The aim is to find, among 10 crystals that contain cobalt, one with a formation energy of -0.2956 eV/atom, within 0.0100 eV/atom. Candidates are calculated one by one with SevenNet-l3i5 in SevenNet 0.13.0. From earlier calculations, the mean nearest-neighbour distance is known for every candidate:

```
candidate            mean nearest-neighbour distance (Å)
Al2Co3Ir3 (P-6m2)                                   2.58
FeCoSn2 (P2_1)                                      2.64
ScCo2 (cubic Laves)                                 2.57
V4Co4Si3Ge (P-43m)                                  2.36
MnCoNi3Pt3 (P-4m2)                                  2.58
MnFeCo6Si8 (R3)                                     2.30
FeCoPt6 (P4mm)                                      2.73
Co3Pd3Si2 (Pmmm)                                    2.50
CoNiPd2Si4 (P4mm)                                   2.40
CoNiPt2 (P2/m)                                      2.63
```

Earlier results for crystals that contain cobalt suggest that a larger mean nearest-neighbour distance usually comes with a higher formation energy. The search uses this. Starting with CoNiPt2 gives -0.0391 eV/atom. Too high. Next comes Co3Pd3Si2, with a smaller mean nearest-neighbour distance of 2.50 Å. Result: -0.3062 eV/atom. Below the target. ScCo2 has a larger mean nearest-neighbour distance, 2.57 Å, and gives -0.3868 eV/atom. ScCo2 breaks the rule of thumb by moving away from the target. The mean nearest-neighbour distance is not the only factor. The search continues from here. Since the value is too low, Al2Co3Ir3 is tried next for its larger mean nearest-neighbour distance of 2.58 Å. It gives -0.2973 eV/atom. This is the crystal that was looked for, so the search ends.